Finding the share of Ga replaced by Al that gives HfZn3Ga3 (R-3m) a set lattice parameter a

For HfZn3Ga3 (R-3m), we search for the share of Ga replaced by Al that brings the lattice parameter a to 5.514 Å. A result within 0.005 Å counts as a match. The method is r2SCAN, and the program is the unnamed code. The runs are limited to 0, 33.3, 66.7 and 100 %.

At 100 %, the first run gives 5.571 Å. The search started at one end of the range, and the result was too high. That leaves only the settings on one side. I chose 66.7 % for the next run. The result was 5.534 Å. Fitting a straight line to the last two runs, we expect the target at about 49 %. We run at 33.3 %, as close as we can get. The result is 5.527 Å. The last step helped, but it was too small. The next run is at 0 %, further on. It gives 5.503 Å. 0 % and 33.3 % are neighbouring settings. Their results enclose the target of 5.514 Å. Still, both miss the tolerance. The nearer result is for 0 %, at 5.503 Å. A straight line between them meets the target at about 15 %.